Among 12 crystals that contain nickel, is there one whose maximum zone-centre phonon frequency without LO shift comes to 374.24 cm⁻¹, within 7.00 cm⁻¹? The maximum zone-centre phonon frequency without LO shift of each candidate is worked out in turn, using PET-OMat-S in UPET. Here are the candidates alongside their mean nearest-neighbour distance, as found in earlier calculations.

| candidate | mean nearest-neighbour distance (Å) |
|---|---|
| Ti4NiP (P4/mcc) | 2.53 |
| Co5Ni2Pt3 (P3m1) | 2.50 |
| Fe4Co3Ni (I4/mmm) | 2.45 |
| Fe3Co4Ni2Ge3 (P-3m1) | 2.47 |
| Fe2NiRuB2 (Fmm2) | 2.18 |
| Ni3Au (Pmmm) | 2.49 |
| AlNi2Sb (Pmm2) | 2.47 |
| NiRuSi4 (P4/mmm) | 2.38 |
| Co2Ni3Si10 (R-3m) | 2.31 |
| Ni7RuSi4 (C2/m) | 2.34 |
| CoNi2Cu (C2/m) | 2.48 |
| Co4NiRh (P3m1) | 2.49 |

The choice is guided by what earlier results show for crystals that contain nickel: those with a larger mean nearest-neighbour distance mostly have a lower maximum zone-centre phonon frequency without LO shift.

The search opens with Fe2NiRuB2, and the result is 509.28 cm⁻¹. To bring the value down, the next choice has a larger mean nearest-neighbour distance: Ni7RuSi4, at 2.34 Å, giving 417.63 cm⁻¹. From the last two results, the linear estimate is a mean nearest-neighbour distance of about 2.42 Å. Fe4Co3Ni comes nearest among those not yet tried, with 2.45 Å, and gives 273.09 cm⁻¹. Joining the last two results with a straight line gives a mean nearest-neighbour distance of about 2.37 Å for the target, and among the remaining crystals NiRuSi4 (2.38 Å) lies nearest. Its result is 371.57 cm⁻¹. With that result, the search has found its crystal, after four runs.